Si2GeC (I-42d): matching a target density by varying the biaxial strain in the (001) plane

The task was to set the biaxial strain in the (001) plane so that Si2GeC (I-42d) had a density of 3.87 g/cm³, within 0.01 g/cm³. Calculations with r2SCAN in VASP 6.6.1 answered it. The available settings were -1, 0, +1 and +2 %. No others could be used.

A first run at -1 % came out at 3.98 g/cm³. The current value was too high. The next step followed from the fact that stretching a crystal usually lowers its density. We chose +1 %. It gave 3.88 g/cm³. The result was close enough to the target of 3.87 g/cm³. The search ended after two runs.